## Search for the pressure that yields a specified entropy at 298 K in Ge (P6_3/mmc)

The pressure at which the entropy at 298 K of Ge (P6_3/mmc) reaches 32.51 J/(K·mol of atoms), within 0.06 J/(K·mol of atoms), is determined from calculations with PET-OMAD-S in UPET. The set of settings for which runs are possible is limited to 0, 1.5, 3 and 6 GPa.

A first run at 0 GPa gives 33.19 J/(K·mol of atoms). With the first run placed at the extreme setting and its value too high, all remaining candidates lay on one side. Of these, 3 GPa was calculated next and yielded 32.51 J/(K·mol of atoms). This is within the tolerance of the target, 32.51 J/(K·mol of atoms), and the search was ended after two runs.